**The mean nearest-neighbour distance of Si (Ia-3) as a function of share of Si replaced by C**

This exercise finds the share of Si replaced by C giving Si (Ia-3) a mean nearest-neighbour distance of 2.343 Å, within 0.040 Å. All runs are r2SCAN calculations in VASP 6.6.1. Only the settings 0, 12.5, 50, 75 and 100 % are available for runs.

A first run at 75 % returns 1.652 Å. Too low, but a single point does not tell the direction. The second run, at 12.5 %, gives 2.091 Å. Still on the same side of the target, we go on to 0 %. This gives 2.318 Å. This meets the target of 2.343 Å within the tolerance, and the search stops.